Finding the share of Si replaced by Ge that gives Si (diamond) a chosen density

For Si (diamond) we are looking for the share of Si replaced by Ge that gives a density of 5.497 g/cm³, with a tolerance of 0.200 g/cm³. The calculations use LDA in CP2K. The list of possible settings is short: 0, 25, 50, 75 and 100 %. Nothing outside that list can be run.

At 75 %, our first calculation comes out at 4.820 g/cm³. The value is below the target, and one point doesn't show us the direction. A second run at 100 % gives 5.522 g/cm³.

Close enough, so no further runs are needed. For the record, an interpolation between runs puts exactly 5.497 g/cm³ at roughly 99.1 %.